This entry records a search among 10 crystals that contain nitrogen for one with a band gap of 4.02 eV, within 0.10 eV. Candidates are calculated one after another with AM05, using SIESTA. The mean nearest-neighbour distance of each candidate, known from earlier calculations, is listed below.

```
candidate	structure	mean nearest-neighbour distance (Å)
Sc2AlGa3N6	Cm	1.960
MgSiN2	Pna2_1	1.834
AlGa5N6	P3m1	1.938
GaAlN2	P3m1	1.917
YScAlN3	P3m1	2.214
ZrHf3N4	Pmmm	2.244
YAl4N5	I4/mmm	1.990
AlGa2N3	R3	1.920
LiZnN	half-Heusler	2.108
AlMoN2	P3m1	1.907
```

Candidates are picked using a trend seen in earlier results for crystals that contain nitrogen, where a larger mean nearest-neighbour distance mostly goes with a smaller band gap.

1. The first calculation, for GaAlN2, gives a band gap of 2.80 eV.
2. As the result is too low, the search moves to a smaller mean nearest-neighbour distance, choosing MgSiN2 (1.834 Å). This gives 4.05 eV.

This crystal is therefore the one that was looked for, and no further candidates need checking.